Searching among crystals of three elements for a crystal with a chosen volume per atom

The aim is to find which of 9 crystals of three elements has a volume per atom of 10.26 Å³, within 0.70 Å³, calculating one candidate at a time with HSE06 in the unnamed code.

For all candidates the mean atomic mass is known in advance, as the table shows.

<table>
<tr><th>candidate</th><th>structure</th><th>mean atomic mass (u)</th></tr>
<tr><td>Sc2GeTe4</td><td>I-4m2</td><td>96</td></tr>
<tr><td>Sc3InN</td><td>Pm-3m</td><td>53</td></tr>
<tr><td>Ga4BiSb3</td><td>P-43m</td><td>107</td></tr>
<tr><td>Lu4SeS3</td><td>Pm-3m</td><td>109</td></tr>
<tr><td>CdBiO3</td><td>R3</td><td>74</td></tr>
<tr><td>CuSiP2</td><td>I-42d</td><td>38</td></tr>
<tr><td>Si3GeC4</td><td>Cm</td><td>26</td></tr>
<tr><td>Li2NbF6</td><td>P-31m</td><td>25</td></tr>
<tr><td>Na2CO3</td><td>P6_3/mmc</td><td>18</td></tr>
</table>

For crystals of three elements, earlier results indicate that volume per atom is mostly larger where mean atomic mass is higher. The search uses this to pick candidates.

The first candidate is Ga4BiSb3, with a volume per atom of 29.66 Å³. Since the result is above the target, Li2NbF6 is chosen next for its lower mean atomic mass of 25 u. Its result is 10.93 Å³. This crystal is the one that was looked for, and the search ends here.